The aim is to find the biaxial strain in the (001) plane at which the effective electron mass of Rb2TiCu2S4 (P4_2/mcm) reaches 0.95 mₑ, within 0.01 mₑ. This is determined with r2SCAN calculations in GPAW 26.7.0. Runs are available at -0.5, 0, +0.5 and +1 % and at no intermediate or further settings.

The first calculation is done at 0 % and gives 0.93 mₑ. Because the value is too low and one point does not give the direction, the next run is at -0.5 %. The result is 0.90 mₑ.

A straight line through the last two runs reaches the target at about +0.33 %. The nearest available setting is +0.5 %, which gives 0.98 mₑ. The target of 0.95 mₑ lies between the results for 0 % and +0.5 %, which are neighbouring settings, but neither result is within the tolerance. The closest is 0 %, with 0.93 mₑ. A straight line between the two results reaches the target at about +0.20 %.